### Selecting from crystals of space group Pm-3m a crystal of given entropy at 298 K

Which of 11 crystals of space group Pm-3m has an entropy at 298 K of 50.3 J/(K·mol of atoms), within 1.0 J/(K·mol of atoms)? Calculations with PET-OMAD-S in UPET answer this, one candidate at a time. For each of the candidates, the volume per atom has been determined in previous calculations. The values are as follows.

```
candidate  volume per atom (Å³)
Lu3PbC                    21.25
Mg8Ge3Pb                  22.65
Li8Se3S                   16.87
Sc3TlC                    18.21
CsK3F4                    21.19
Sc3PbC                    18.29
Sr4TeS3                   29.18
Ba4Te3Se                  40.35
Ba3SrTe4                  40.55
YTi3N4                    10.56
CaPb3Se4                  27.80
```

The candidates are chosen with a rule drawn from earlier results for crystals of space group Pm-3m, in which those with a larger volume per atom have mostly shown a higher entropy at 298 K.

The first candidate is YTi3N4, whose entropy at 298 K comes out as 17.4 J/(K·mol of atoms).

As the last result is too low, we move to Ba4Te3Se, whose volume per atom is larger at 40.35 Å³, and obtain 50.5 J/(K·mol of atoms).

That agrees with 50.3 J/(K·mol of atoms) within the tolerance, so this crystal is the one we were looking for.